### CdHgS2 (R3m): setting the density by changing the biaxial strain in the (10-10) plane

At which biaxial strain in the (10-10) plane does the density of CdHgS2 (R3m) reach 6.16 g/cm³, within 0.01 g/cm³? Calculations with PBEsol in CP2K answer this. Only the values -0.75, 0, +0.75 and +1.5 % can be sampled in the calculations.

The starting point is 0 %. It gives 6.12 g/cm³.
The value is too low at this point. We moved to -0.75 %, since stretching a crystal usually lowers its density. The new value is 6.16 g/cm³.
This meets the target of 6.16 g/cm³ within the tolerance. The search ends.